# Finding the share of Se replaced by S that gives SnSe2 (I-42d) a chosen band gap

The question is which share of Se replaced by S brings the band gap of SnSe2 (I-42d) to 1.99 eV, within 0.03 eV. Calculations with r2SCAN in the unnamed code answer it. The available settings are 0, 25, 50, 75 and 100 %. No others can be run.

Run one is at 75 %. It gives 2.13 eV. The value exceeds the target. One run cannot show which way to go. A second run at 50 % gives 2.00 eV. The value falls inside the tolerance. The search took two runs in all.